This search covers 12 crystals of space group P3m1. The goal is a transverse speed of sound of 2.519 km/s, within 0.090 km/s. Each candidate is calculated in turn with PBEsol in the unnamed code. The following values of the mean nearest-neighbour distance were calculated earlier. There is one per candidate.

```
candidate,mean nearest-neighbour distance (Å)
AlMoN2,1.904
AlGaSbAs,2.524
InAgAu2,2.857
Al3NiPt,2.469
K2GeSnSb2,3.040
AlGaPN,2.058
Ga2InSbAs2,2.542
Ga3InN4,1.963
Y3ScGa4In4N12,2.227
ZrNb2WN4,2.169
ZrTiMo2N4,2.143
NbW2CN2,2.170
```

Earlier results for crystals of space group P3m1 show a trend. Those with a larger mean nearest-neighbour distance mostly have a lower transverse speed of sound. This trend guides the choice of candidates. Candidate one is Ga2InSbAs2. Its calculated transverse speed of sound is 2.329 km/s. The value is too low. The next crystal, Al3NiPt, has a smaller mean nearest-neighbour distance of 2.469 Å. The result is 3.288 km/s. A linear estimate from the last two results points to a mean nearest-neighbour distance near 2.528 Å. The closest remaining candidate is AlGaSbAs (2.524 Å). Its result is 2.629 km/s. Result: none found. The mean nearest-neighbour distance sought lies between 2.524 Å and 2.542 Å, judging by the search rule and the data gathered. Every candidate inside that window has already been tried. The best result belongs to AlGaSbAs, at 2.629 km/s.